Among 8 crystals of space group Immm, the search is for a crystal with a maximum atomic spin moment of 1.97 μB, within 0.08 μB, and the candidates are taken one by one and calculated with r2SCAN using VASP. Structural relaxation had been performed earlier with PBEsol, and the resulting crystal structures were used as they were. Earlier calculations have already provided the density of states near the Fermi level for every candidate, and these values are collected below.

```
candidate	DOS within 0.2 eV of the Fermi level (states/eV per atom)
BaY2MnO5	0.16
MnFe2Co	0.76
Zr2VN3	0.34
Co2Pd	1.00
Ti2CrN3	0.35
Mn3B4	0.32
Ni2Pt	1.14
Ni2Pd	1.27
```

For crystals of space group Immm, earlier results indicate that a higher density of states near the Fermi level mostly comes with a smaller maximum atomic spin moment. This relation is used to direct the search.

The first crystal calculated is BaY2MnO5, which gives 4.27 μB. The result lies above the target, so the next candidate should have a higher density of states near the Fermi level. This is Co2Pd, whose density of states near the Fermi level is 1.00 states/eV per atom, and it yields 1.98 μB. It follows that this is the crystal being looked for, found after two runs.